### Longitudinal speed of sound of InAs (zinc blende) as a function of pressure

This search looks for the pressure that gives InAs (zinc blende) a longitudinal speed of sound of 4.15 km/s, with a tolerance of 0.01 km/s. All runs use PBEsol in Quantum ESPRESSO. The available settings are limited to 0, 1.5, 3 and 4.5 GPa.

The first run, at 0 GPa, gives 4.05 km/s. Run one, at the end of the available range, fell short of the target. This left settings on a single side only. The next choice was 3 GPa, with a result of 4.23 km/s.

By a straight line through the two latest values, the target lies at about 1.7 GPa. At 1.5 GPa, the nearest setting, the result is 4.15 km/s. This is within the tolerance. The search ends after three runs.